### Tuning the lattice parameter a of ZnInCuSb2 (Pmmm) by pressure

Target: a lattice parameter a of 3.10 Å for ZnInCuSb2 (Pmmm), within 0.01 Å. The setting varied is pressure, and the lattice parameter a is calculated with PET-OMat-S using UPET 0.3.1. Only the following settings can be checked: 0, 1.5, 3 and 6 GPa.

Run 1 was made at 0 GPa and gave 3.17 Å. The value so far is too high. Since pressure usually shortens the lattice parameters, the next run moves to 1.5 GPa, which gives 3.14 Å. From the last two points, a linear estimate places the target at about 3.5 GPa. The run at 3 GPa, the closest setting, returns 3.10 Å. The result meets the target (3.10 Å) within tolerance. Search complete.